Suppose we need the band gap of LiGaO2 (R-3m) to be 3.70 eV, within 0.01 eV. Calculations with PBEsol in SIESTA tell us which strain along [11-20] under uniaxial stress achieves this. Calculations are available only at the following settings: -1.2, 0, +1.2 and +2.4 %.

We begin at +2.4 % and obtain 3.60 eV. The opening run was placed at the edge of the range of settings. Its result fell short of the target, which leaves only the settings on one side to explore. Moving to 0 % gives 3.81 eV.

From a linear estimate based on the last two runs, the target should be reached near +1.3 %. The closest setting we can use is +1.2 %, and it yields 3.70 eV. This is close enough to 3.70 eV to end the search, which took three runs in total.